## Finding a given work function among films that contain silicon

Which of 17 films that contain silicon has a work function of 4.29 eV within 0.04 eV? Candidates calculated in turn with PBEsol using VASP.

Earlier calculations give the following mean nearest-neighbour distance for the candidates.

| candidate | crystal structure | film | mean nearest-neighbour distance (Å) |
|---|---|---|---|
| NiPdSi2(110) | P4mm | 6.8 Å | 2.355 |
| CoPdSi2(001) | P2_1 | 9.2 Å | 2.331 |
| ZrSiS(100) | P4/nmm | 8.8 Å | 2.550 |
| TiSi2(010) | Fddd | 10.2 Å | 2.505 |
| Pd6Si2Ge(10-10) | P-62m | 11.3 Å | 2.406 |
| CoNiSi2(110) | Pmc2_1 | 8.2 Å | 2.225 |
| TaWSi4(100) | Cmmm | 9.1 Å | 2.577 |
| YbSi(001) | – | 8 Å, Si at the surface | 2.712 |
| TiTaSi2(100) | Immm | 7.1 Å | 2.552 |
| Pd2SiGe(100) | Pmn2_1 | 5.2 Å | 2.408 |
| NbWSi4(100) | Cmmm | 9.1 Å | 2.579 |
| TiVSi4(110) | F222 | 4.0 Å | 2.484 |
| NbSiC2(11-20) | R3m | 8.0 Å | 1.902 |
| TiNiSi4(101) | P4/mmm | 12.6 Å | 2.364 |
| CoSi2(111) | fluorite | 6.2 Å | 2.275 |
| ZrPtSi(001) | Pnma | 15.1 Å | 2.556 |
| CePt2Si2(100) | P4/nmm | 6.3 Å | 2.532 |

Previous results for films that contain silicon: larger mean nearest-neighbour distance, mostly smaller work function. Used to order the candidates.

First candidate: TiSi2(010). Work function: 4.65 eV. Above target, so larger mean nearest-neighbour distance next: NbWSi4(100), mean nearest-neighbour distance 2.579 Å, gives 4.24 eV. From the last two results, linearly, target at mean nearest-neighbour distance ≈ 2.570 Å. TaWSi4(100) comes closest with 2.577 Å and gives 4.32 eV. This is the crystal sought. Search closed.